Which of 10 crystals of space group I2_12_12_1 that contain sulfur has a mean nearest-neighbour distance of 2.3669 Å, within 0.0100 Å? To answer this, we calculate the mean nearest-neighbour distance with r2SCAN in VASP, one candidate at a time.

The following table lists the candidates together with their mean atomic mass, which is already known.

```
candidate,mean atomic mass (u)
InAgSeS,83
TiSeS,53
Cd2SeS,84
SnSeS,77
AlAgTeS,74
ScAgTeS,78
AlAgSeS,61
InAgTeS,96
HfSnS4,71
GeSeS,61
```

Since earlier results for crystals of space group I2_12_12_1 that contain sulfur show that a higher mean atomic mass mostly goes with a larger mean nearest-neighbour distance, we can use the mean atomic mass to guide the choice. For the first candidate, Cd2SeS, the mean nearest-neighbour distance is 2.5758 Å. This is too high, so a crystal with a lower mean atomic mass comes next: AlAgSeS, with 61 u. It gives 2.3700 Å. This crystal therefore meets the target, and the search stops after two runs.